## Screening crystals of space group R3m for a target maximum zone-centre phonon frequency without LO shift

Our task is to find, among 12 crystals of space group R3m, a crystal whose maximum zone-centre phonon frequency without LO shift is 382.24 cm⁻¹, within 20.00 cm⁻¹. Each candidate is calculated in turn with PBEsol, using VASP 6.6.1.

Before any calculation, we already know the mean atomic mass of each candidate, as listed below.

```
candidate,mean atomic mass (u)
In5SbP4,82
Na2Li2SeO,26
CaTiO3,27
Ca2TeSe,72
NaAgIBr,84
NaAsSe2,64
Y2ScGaN4,44
InAsO3,48
Al5SbAs4,56
CdSnTeSe,109
GePbSeS,98
ZnHgS2,83
```

A useful guide comes from earlier results for crystals of space group R3m. Those with a higher mean atomic mass mostly have a lower maximum zone-centre phonon frequency without LO shift, so we pick candidates with this in mind.

Our first candidate, In5SbP4, has a maximum zone-centre phonon frequency without LO shift of 319.25 cm⁻¹.

The result is below the target. We therefore try Ca2TeSe, with a lower mean atomic mass of 72 u, and obtain 222.30 cm⁻¹.

The value for Ca2TeSe lies further from the target, which the rule of thumb did not predict. So the mean atomic mass is not all that matters, and we go on. We fall short of the target, so the next candidate is InAsO3, with a lower mean atomic mass of 48 u. Its result is 737.54 cm⁻¹.

By a straight-line estimate, we want a mean atomic mass of about 65 u. The remaining candidate closest to this is NaAsSe2, at 64 u, and it gives 231.18 cm⁻¹.

The last two results, joined by a straight line, reach the target at a mean atomic mass of roughly 59 u. Al5SbAs4, with 56 u, is the nearest candidate left, and its result is 378.85 cm⁻¹.

That is close enough to the target of 382.24 cm⁻¹, so this crystal is our answer.